## Matching a target ionisation energy within films with (11-20) faces

Find one of 8 films with (11-20) faces whose ionisation energy is 4.458 eV, within 0.050 eV. You compute the candidates one after another using r2SCAN in VASP. For each candidate we already know the band gap from previous calculations, as the table shows.

| candidate | crystal structure | film | band gap (eV) |
|---|---|---|---|
| NaYbS2(11-20) | R-3m | 7.7 Å | 3.01 |
| SnPbTeSe(11-20) | R3m | 6.6 Å | 0.65 |
| Al2PN(11-20) | R3m | 5.2 Å | 1.23 |
| CaCuSb(11-20) | P6_3/mmc | 4.4 Å | 1.32 |
| AlInAs2(11-20) | R3m | 6.3 Å | 0.75 |
| KSn2AsBr2(11-20) | P-6m2 | 6.3 Å | 0.35 |
| ScGa3C3(11-20) | P-6m2 | 6.9 Å | 0.50 |
| B5SbAs4(11-20) | R3m | 3.4 Å | 1.41 |

Among films with (11-20) faces, those with a larger band gap mostly have a higher ionisation energy in earlier results, and this guides our choice. The first candidate is Al2PN(11-20), and its ionisation energy comes out as 5.389 eV. Too high, so you choose KSn2AsBr2(11-20), whose band gap is smaller at 0.35 eV. The calculation gives 4.472 eV. The value is close enough to 4.458 eV, so this crystal is the answer.